Screening crystals that contain tantalum by formation energy

The question now is which of 11 crystals that contain tantalum has a formation energy of -0.83 eV/atom, to within 0.03 eV/atom. I calculate the formation energy with r2SCAN in GPAW, one candidate at a time.

Earlier calculations give me the volume per atom for each candidate, as follows.

| candidate | structure | volume per atom (Å³) |
|---|---|---|
| TaVGe4 | Pmc2_1 | 16.06 |
| Ta3Ge5 | P4/mmm | 16.77 |
| Ta6WSi7 | C2/m | 15.99 |
| Ta2C | CdI2 type | 13.82 |
| Ta5W3 | Cmm2 | 17.21 |
| TaNb2Cr3N6 | P31m | 11.83 |
| ScTaO4 | P-4m2 | 10.53 |
| Ta2Mo2Si5Ge3 | Amm2 | 14.60 |
| Ti3Ta3Al2C4 | P-3m1 | 12.94 |
| TaCu3Se4 | P-43m | 22.92 |
| ZrTi2TaSi4Ge4 | C222 | 15.61 |

Earlier results for crystals that contain tantalum show that those with a larger volume per atom mostly have a higher formation energy. I use this to guide my choice.

For ScTaO4, the first candidate, I find -3.33 eV/atom.

Too low, then. I move to Ta5W3, whose volume per atom is larger at 17.21 Å³, and get -0.03 eV/atom.

A linear estimate from the last two runs gives a volume per atom of about 15.59 Å³. The closest candidate still available is ZrTi2TaSi4Ge4, at 15.61 Å³, and it comes out at -0.42 eV/atom.

A straight line through the last two results puts the target at a volume per atom of about 13.93 Å³. Of the crystals left, Ta2C comes nearest, at 13.82 Å³, and it gives -0.73 eV/atom.

Drawing a straight line through the two latest points, I expect the target at a volume per atom of about 13.24 Å³. I take Ti3Ta3Al2C4, at 12.94 Å³, the nearest one left, and obtain -0.84 eV/atom.

The result lies within the tolerance of the target, which makes this the crystal I wanted.